The task is to find a crystal with a mean nearest-neighbour distance of 2.1294 Å, within 0.0100 Å. There are 11 crystals that contain carbon to choose from. We calculate them one by one with SevenNet-0 in SevenNet. We start from the mean atomic mass, which is known for all candidates:

```
candidate   structure  mean atomic mass (u)
HfTaCN            R3m                  96.4
Mn4AlGaC2       P-6m2                  42.6
ZrSi5Ge3C3       P3m1                  40.5
Si4GeC5           R3m                  24.5
Ta2NbCN2         P3m1                  82.5
Cd2Co6CN       P4/mmm                  60.4
ZrTiW3C5          R3m                  75.1
CrW3C2N2         Fmm2                  81.9
Nb2CO           P-6m2                  53.5
LaBC             I4mm                  53.9
CrWCN           I-4m2                  65.5
```

Among crystals that contain carbon, a higher mean atomic mass mostly goes with a larger mean nearest-neighbour distance. Earlier results show this. It guides our choice. We begin with Nb2CO and obtain 2.2417 Å. This is too high. So we pick a crystal with a lower mean atomic mass: ZrSi5Ge3C3, with 40.5 u. It gives 2.0922 Å. Linear estimate puts the mean atomic mass at about 43.7 u, so Mn4AlGaC2 (42.6 u) is next. It gives 2.1260 Å. The result is close enough to 2.1294 Å, and the search stops here.